The aim is to find the share of P replaced by As at which AlGa2P3 (Cc) attains a volume per atom of 23.242 Å³, to within 0.100 Å³. Calculations with MACE-MPA-0 in MACE 0.3.16 provide the answer. Only the settings 0, 16.7, 50, 83.3 and 100 % enter the calculations, so the answer must come from among them.

At 50 %, the first calculation yields 22.245 Å³. The value lies below the target. One run alone does not reveal the direction, so we try 100 % next and obtain 23.650 Å³.

Drawing a straight line through the two latest results puts the target near 85 %. At 83.3 %, the closest setting on offer, the result is 23.185 Å³. This is within the tolerance of the target value, so the search ends.